Which of 11 crystals that contain gallium has a band gap of 0.55 eV, within 0.08 eV? To find out, we calculate the band gap for one candidate after another with PBE+D3(BJ) in the unnamed plane-wave code. From previous calculations we already know the formation energy of each candidate. These values are listed here.

| candidate | structure | formation energy (eV/atom) |
|---|---|---|
| GaSbSe3 | Pnma | -0.37 |
| Ga2CdPb2 | Cmmm | 0.18 |
| AlGa2In3Se3S3 | Cm | -0.58 |
| ScGaN2 | P-4m2 | -1.03 |
| Ga4TeSe2S | P3m1 | -0.50 |
| Al5GaIn6Se6S6 | P31m | -0.62 |
| Ga2CdBi2 | Cmmm | 0.15 |
| GaBiTe4 | P2/m | -0.02 |
| Ga4GeO8 | C2/m | -1.85 |
| TaGaTe4 | P2/m | -0.19 |
| GaIn3Se4 | Pm | -0.49 |

Earlier results for crystals that contain gallium show that those with a higher formation energy mostly have a smaller band gap, and this guides which candidate to try next.

For Ga2CdBi2, the first candidate, the calculation yields 0.00 eV. Below target. A candidate with a lower formation energy is taken: TaGaTe4, formation energy = -0.19 eV/atom, giving 0.00 eV. Because the result is too low, we choose AlGa2In3Se3S3 next, whose formation energy of -0.58 eV/atom is lower. Its value is 0.81 eV. Drawing a straight line through the two latest results suggests a formation energy of roughly -0.45 eV/atom. The closest remaining crystal is GaIn3Se4, at -0.49 eV/atom, which yields 0.31 eV. Below target. The next choice is Ga4TeSe2S, with a lower formation energy of -0.50 eV/atom. Its result is 0.59 eV. Since the result agrees with the target value, 0.55 eV, within the tolerance, this is the crystal we wanted.